The task is to pick out, from 10 crystals that contain potassium, one that has a volume per atom of 17.9 Å³ within 0.3 Å³. We calculate the volume per atom for a single candidate at a time with SevenNet-0, run in SevenNet. The following table lists the candidates together with their mean atomic mass, which is already known.

| candidate | structure | mean atomic mass (u) |
|---|---|---|
| K5LiF6 | P-3m1 | 26 |
| CsKPbH6O6 | R3 | 32 |
| K3PtO2 | P4_2/mnm | 57 |
| K2GeSnO4 | C2 | 42 |
| K2TiF6 | P-3m1 | 27 |
| K2ZnCdF6 | P4/mmm | 37 |
| KYS2 | R-3m | 48 |
| KBiF6 | P4_2/mcm | 45 |
| KNbO3 | C2/m | 36 |
| KSrFe4As4 | C2/m | 65 |

To choose among the candidates, we rely on earlier results for crystals that contain potassium. In those, a higher mean atomic mass has mostly been accompanied by a larger volume per atom. The first candidate is KSrFe4As4, and the calculation gives a volume per atom of 19.1 Å³. The result is too high. Following our rule, we turn to K3PtO2, which has a lower mean atomic mass of 57 u, and obtain 22.8 Å³. For K3PtO2 the rule of thumb fails, since the value moved away from the target. We keep in mind that the mean atomic mass is not all that counts and continue. Since the result is too high, the next candidate should have a lower mean atomic mass. K2GeSnO4, at 42 u, gives 17.8 Å³. So this is the crystal we were looking for, with a result close enough to 17.9 Å³. The search took three runs.